# Finding the biaxial strain in the (10-10) plane for a target density in ScZrInC (P-6m2)

The question is at which biaxial strain in the (10-10) plane the density of ScZrInC (P-6m2) reaches 6.001 g/cm³, within 0.010 g/cm³. Calculations with r2SCAN in VASP answer it. Runs can be carried out at -3, -2, -1 and 0 % and at no other settings.

We begin with a run at 0 %. This gives 5.908 g/cm³.

The last value was too low. It is known that stretching a crystal usually lowers its density. We therefore try -2 %. With this setting the result is 6.089 g/cm³.

A linear estimate from the last two runs puts the target near -1.0 %. The closest setting that can be used is -1 %. The run there gives 5.998 g/cm³.

That meets the target of 6.001 g/cm³. No further runs are needed.